### Matching a target elastic constant C11 within crystals that contain iron

Which of 13 crystals that contain iron has an elastic constant C11 of 494.43 GPa, within 20.00 GPa? Runs with PBEsol in the unnamed code test one candidate at a time. The volume per atom of every candidate is known from earlier calculations:

| candidate | structure | volume per atom (Å³) |
|---|---|---|
| Sc2FeGe2Sn4 | I4/mmm | 20.8 |
| Fe4Co3Ni | Im-3m | 11.0 |
| Fe2CoPb | F-43m | 13.5 |
| Fe7Ru | P-6m2 | 10.3 |
| TaFeRu2 | Heusler | 14.2 |
| La4FeRu3Si4 | I-42m | 20.4 |
| V2CrFe | Heusler | 11.5 |
| YFe2Si2 | I4/mmm | 14.5 |
| Al3Fe4 | I4/mmm | 12.1 |
| AlFe6Ge2 | P-62m | 11.8 |
| FeCo8 | I4/mmm | 10.5 |
| MnAlFeNi | F-43m | 11.3 |
| FeIr3 | Cu3Au type | 13.1 |

Guide for the search: in earlier results for crystals that contain iron, the elastic constant C11 is mostly lower where the volume per atom is larger.

La4FeRu3Si4 is calculated first. The elastic constant C11 is 231.58 GPa. The last result is too low, so the search moves to a smaller volume per atom. YFe2Si2 (14.5 Å³) gives 265.02 GPa. Too low. So the next candidate has a smaller volume per atom. This is Fe7Ru, at 10.3 Å³. Result: 588.80 GPa. A straight line through the last two results puts the target at a volume per atom of about 11.5 Å³. Closest among those left is V2CrFe (11.5 Å³), which gives 507.82 GPa. This crystal meets the target. The search is complete.